Picking out one of the crystals that contain magnesium with a given volume per atom

The task is to find, among 13 crystals that contain magnesium, a crystal with a volume per atom of 22.3 Å³, to within 0.9 Å³, calculating one candidate at a time with PBE+D3 in SIESTA. To guide the choice, this is the mean atomic mass of every candidate, already known:

```
candidate         structure  mean atomic mass (u)
MgZn2CdO4            P4/mmm                  41.4
MgCd3Te4               P3m1                 109.0
MgO               rock salt                  20.2
MgZnO2                  R3m                  30.4
Mg2SiO4               P-3m1                  20.1
MgHg2Te3              I-4m2                 134.7
Mg2AsBr                R-3m                  50.9
MgSiN2                 P3m1                  20.1
MgZn2SnO4                P1                  42.2
MgHgS2                P-4m2                  72.3
NaMgF3                 Pnma                  20.9
KMgH3      cubic perovskite                  13.3
MgZnAsF               P-6m2                  45.9
```

For crystals that contain magnesium, earlier results show that the mean atomic mass and the volume per atom mostly rise together, with a higher mean atomic mass going along with a larger volume per atom, and that guides the search.

Our first pick is MgZn2SnO4. It comes out at 13.6 Å³. We're below the target, so we pick Mg2AsBr, whose mean atomic mass of 50.9 u is higher. That gives 22.9 Å³. So the search stops here, since this crystal is the one we were after, found after two runs.